# A search among crystals that contain germanium for a specified density

Which of 12 crystals that contain germanium has a density of 4.2 g/cm³, within 0.3 g/cm³? The density is calculated for one candidate at a time with PBE in VASP.

The table below gives the known mean atomic mass for every candidate.

```
candidate   structure  mean atomic mass (u)
VWGe             I4mm                   102
Si7Ge            Pmm2                    34
HfSiGe2O6      P4/mmm                    45
LiBe2CdGe      P4/nmm                    42
Si2Ge3Pb        I-4m2                    80
ZrGeSn2O8        Pmm2                    44
Ge2SnPb2          R3m                   136
NiPdPt2Ge4       P2_1                   106
Ge4TeS3         Pm-3m                    64
Mg2ZnGeO4        Amm2                    31
Ti2V2Si3Ge       Pmmm                    44
Si3Ge            Fmm2                    39
```

Previous calculations on crystals that contain germanium show that a higher density is mostly found together with a higher mean atomic mass. The next candidate is chosen with this in mind.

The first result, for Ti2V2Si3Ge, is 5.2 g/cm³. The value lies above the target. Moving to a lower mean atomic mass, the next choice is Mg2ZnGeO4 (mean atomic mass: 31 u), with the result 3.7 g/cm³. A straight line through the last two results puts the target at a mean atomic mass of about 35 u. Of the remaining candidates, Si7Ge comes closest (34 u), and it gives 2.7 g/cm³. The value for Si7Ge runs counter to the rule of thumb, moving away from the target. Mean atomic mass is therefore not the sole guide, and further candidates are considered. Being too low, the last result points to a higher mean atomic mass. LiBe2CdGe, with 42 u, is calculated next and gives 4.4 g/cm³. This crystal therefore meets the requirement, and the search concludes after four runs.